## Finding the strain along [0001] under uniaxial stress that gives ZnCd4TeSe4 (R3m) a chosen minimum direct gap

Runs with HSEsol in VASP 6.6.1 are used to find the strain along [0001] under uniaxial stress that brings the minimum direct gap of ZnCd4TeSe4 (R3m) to 0.722 eV, within 0.010 eV. All structures had first been relaxed, using PBE. The choice is limited to -2, -1, 0, +1 and +2 %, since runs are possible only there.

At +2 %, the first run gives 0.491 eV.

Too low at the end of the range: the first run leaves only one side to search. Running +1 % next gives 0.562 eV.

Through the last two results, a straight line meets the target at about −1.3 %, so the next run is at −1 %. It gives 0.670 eV.

A straight line through the last two runs reaches the target at about −2.0 %. The nearest available setting, −2 %, gives 0.719 eV.

This is within the tolerance, so the search ends after four runs.